Determination of the shear strain between [100] and [001] that yields a target minimum optical phonon frequency in WSi2 (I4/mmm)

The target is a minimum optical phonon frequency of 249.48 cm⁻¹ for WSi2 (I4/mmm), within 0.70 cm⁻¹. The corresponding shear strain between [100] and [001] is located by a sequence of HSE06 calculations in the unnamed plane-wave code. Only the settings 0, +1.8, +3.6 and +5.4 % are accessible to the calculations.

The initial run is made at 0 % and yields 263.77 cm⁻¹.

The search began at an extreme of the available settings. The value obtained there was too high, which leaves only settings on one side. Of these, +3.6 % is taken next and gives 256.94 cm⁻¹.

The change was in the right direction but insufficient, so the next run is made further on, at +5.4 %. It yields 249.82 cm⁻¹.

Since this is within the tolerance, the search terminates here, having required three runs.